The question for NbP (I4_1md) is which share of Nb replaced by Ta gives a density of 10.88 g/cm³ within 0.20 g/cm³. Runs with PBEsol in GPAW settle it. Only the settings 0, 25, 50, 75 and 100 % can be computed, and the search is restricted to them.

The first run, at 75 %, gives 10.16 g/cm³. Too low, but a single run does not tell us the direction. At 25 % the result is 7.80 g/cm³.

A linear estimate from the last two runs puts the target near 90 %. We run at 100 %, the closest available setting, and obtain 11.35 g/cm³. The search ends without a match. Settings 75 % and 100 % are neighbours, and their results enclose 10.88 g/cm³, yet both fall outside the tolerance. Closest is 100 % at 11.35 g/cm³. Linear interpolation puts the target near 90 %.